We sought the biaxial strain in the (0001) plane at which the minimum direct gap of AlGa2InO6 (R3) reaches 2.64 eV, within 0.01 eV, using PBE calculations in VASP. Runs are available at -0.5, 0, +0.5 and +1 % and at no other settings.

The first run, at 0 %, gives 2.57 eV. As the result lies below the target and one point alone does not show which way to proceed, we tried +0.5 % next, obtaining 2.51 eV. The last two values, joined by a straight line, point to about -0.58 %. Since -0.5 % is the closest available setting, it was used next and gives 2.63 eV. As this falls within the tolerance, the search stops, having taken three runs in total.